Calculations with HSE06 in Quantum ESPRESSO were used to determine at which pressure the minimum direct gap of TiMnO3 (R3c) came to 3.036 eV, within 0.010 eV. Relaxation of the crystal structures had been carried out beforehand with r2SCAN. Runs were possible at 0, 2.5, 5, 7.5 and 10 GPa and at no intermediate or further settings.

Starting at 0 GPa, the first result was 3.164 eV.

At the outermost setting the value was too high. This left the settings on one side only, and of these 5 GPa was taken next. It gave 3.066 eV.

A linear estimate from the last two runs put the target at about 6.5 GPa, so the next run was made at the nearest available setting, 7.5 GPa. It gave 3.040 eV.

This met the target within the tolerance, which concluded the search.